Calculations with GPAW 26.7.0 at the PBEsol level are used to find the biaxial strain in the (0001) plane at which NaInSe2 (R-3m) has a band gap of 0.97 eV ± 0.01 eV. The permitted settings are -3.6, -2.4, -1.2 and 0 %. No other values can be requested.

The first run, at -3.6 %, gives 0.83 eV.
Result of the first run, at an extreme setting: too low. Settings on one side are therefore excluded, and -1.2 % is run next. It gives 0.97 eV.
The result matches 0.97 eV within the tolerance. The search ends after two runs.